Using the unnamed code at the PBE level, we search for the pressure at which the mean nearest-neighbour distance of MgHgH3F (Amm2) equals 1.874 Å within 0.003 Å. The set of settings at which runs were possible comprises 0, 2, 4 and 8 GPa and no others.

The search starts at 0 GPa and returns 1.909 Å.

The value obtained so far is too high. Since pressure usually brings the atoms closer together, the next run used 2 GPa, which gave 1.891 Å.

A linear estimate based on the last two runs places the target near 3.9 GPa. The closest available setting is 4 GPa, which yields 1.875 Å.

The value thus meets the target of 1.874 Å within the stated tolerance, and the search ends here after three runs.